Searching crystals of space group I-4 for a chosen effective hole mass

This example searches 9 crystals of space group I-4 for an effective hole mass of 0.166 mₑ, within 0.004 mₑ. Using GPAW 26.7.0 with PBEsol, we calculate the candidates one by one.

We begin with what is already known. Earlier calculations provide the band gap for every candidate, and these values are collected here.

| candidate | band gap (eV) |
|---|---|
| AlCuGeSe4 | 0.953 |
| Si9Sn | 0.482 |
| LiGa2CuTe4 | 0.859 |
| Ag2HgGeS4 | 0.335 |
| CaMgPb2P4 | 0.512 |
| Li2AlInS4 | 2.873 |
| AlGaCu2Te4 | 0.668 |
| Cd4TeSeS2 | 0.673 |
| AlInCdTe4 | 1.200 |

For crystals of space group I-4, a larger band gap has mostly gone together with a larger effective hole mass in earlier results. We use this to decide which candidate to try. The search starts with LiGa2CuTe4, which gives 0.227 mₑ. This is too high, so a crystal with a smaller band gap comes next: CaMgPb2P4, with 0.512 eV. It gives 0.254 mₑ. Contrary to the rule of thumb, CaMgPb2P4 takes us further from the target. This shows that the band gap is not the only thing that matters, and we go on. With the value too high, Ag2HgGeS4 is chosen next for its smaller band gap of 0.335 eV. Its result is 0.167 mₑ. That is close enough to 0.166 mₑ, and the search ends with this crystal.